The minimum direct gap of Mg4H2O5 (P-3m1) is to be brought to 4.428 eV, within 0.006 eV, by choosing the strain along [1-100] under uniaxial stress. PBE+D3(BJ) calculations in VASP are used. Runs can be made at 0, +0.5, +1 and +1.5 % only.

At +1 %, the first result is 4.409 eV. This lies below the target. To find the direction, a run at +1.5 % follows. It yields 4.377 eV. A linear estimate from the last two runs puts the target near +0.70 %. The closest setting is +0.5 %, which gives 4.440 eV. The search ended without a suitable setting. The settings +0.5 % and +1 % are neighbours, and the target lies between their results. Neither result is within the tolerance. The closest is +0.5 %, with 4.440 eV. Linear interpolation places the target of 4.428 eV at about +0.69 %.